We want a crystal with a minimum direct gap of 2.3 eV, to within 0.1 eV, from a list of 10 single layers that contain iodine. The calculations, with PBEsol in VASP 6.6.1, go one candidate at a time.

For each of the candidates, the mean nearest-neighbour distance is known from previous calculations:

| candidate | mean nearest-neighbour distance (Å) |
|---|---|
| Sn2Pb2P2IBr | 2.714 |
| YTe2I2 | 2.862 |
| GeI2 | 2.977 |
| CuI | 2.563 |
| PbIBr | 3.090 |
| RbI | 3.602 |
| ScSbI6 | 2.883 |
| HfTe2I2 | 2.827 |
| GeIBr | 2.861 |
| SnI2 | 3.164 |

For single layers that contain iodine, earlier results suggest a useful rule: where the mean nearest-neighbour distance is larger, the minimum direct gap is mostly larger too. This helps decide which candidate to try. The first candidate is HfTe2I2, whose minimum direct gap comes out at 1.1 eV. This is too low, so the next candidate should have a larger mean nearest-neighbour distance: PbIBr, with 3.090 Å. It gives 3.0 eV. Joining the last two results with a straight line points to a mean nearest-neighbour distance near 2.993 Å. The closest remaining candidate is GeI2, at 2.977 Å, which yields 2.5 eV. A linear estimate from the two latest results suggests a mean nearest-neighbour distance of roughly 2.932 Å. Among those not yet tried, ScSbI6 is nearest, with 2.883 Å. Its result is 2.2 eV. The target of 2.3 eV has now been reached closely enough, and this crystal ends the search after four runs.